Searching among crystals that contain zirconium for a given effective electron mass

The question was which of 14 crystals that contain zirconium would reach an effective electron mass of 0.58 mₑ, to within 0.03 mₑ. To answer it, the effective electron mass was calculated for one candidate after another with PBEsol, using FLEUR. Earlier calculations had given the minimum direct gap for each candidate, as shown in the following table.

```
candidate	minimum direct gap (eV)
ZrGeO4 (R-3m)	2.075
BaZrO3 (I4/mcm)	3.218
Ba2ZrPbO6 (P4/mmm)	0.889
Zr2HfTiO8 (C2/m)	2.511
ZrGe2SnO6 (Fm-3m)	1.599
Ba2ZrTiO6 (Fm-3m)	2.367
ZrPtGe (half-Heusler)	1.872
Zr2SN2 (P-3m1)	1.560
KBaZrNbO6 (F-43m)	2.298
BaSrZr2O6 (Fm-3m)	3.227
ZrO2 (I4_1/amd)	4.105
ZrHfPb2O6 (I4/m)	2.216
ZrSn3C4 (P-43m)	2.115
Ba2ZrHfO6 (Fm-3m)	3.342
```

Since earlier results for crystals that contain zirconium mostly paired a larger minimum direct gap with a larger effective electron mass, this was used to decide which candidate to try. First, Zr2SN2 was calculated, giving an effective electron mass of 0.43 mₑ. This was too low, so a crystal with a larger minimum direct gap was chosen next: ZrGeO4, whose minimum direct gap was 2.075 eV. It gave 0.46 mₑ. Since the result was below the target, I moved to a larger minimum direct gap and took Zr2HfTiO8 (2.511 eV). This gave 1.06 mₑ. A linear estimate from the last two results placed the target at a minimum direct gap of about 2.162 eV. The nearest candidate left was ZrSn3C4 (2.115 eV), which gave 0.40 mₑ. A straight line through the last two results put the target at a minimum direct gap of about 2.223 eV. Of the remaining candidates, ZrHfPb2O6 came closest, with 2.216 eV, and it gave 0.29 mₑ. For ZrHfPb2O6, the result went the wrong way, against the rule of thumb. The minimum direct gap was therefore not the whole story, and the search continued. To bring the value up, a candidate with a larger minimum direct gap was needed. The choice was Ba2ZrTiO6, at 2.367 eV, and its result was 0.59 mₑ. This matched the target of 0.58 mₑ, and the search was stopped.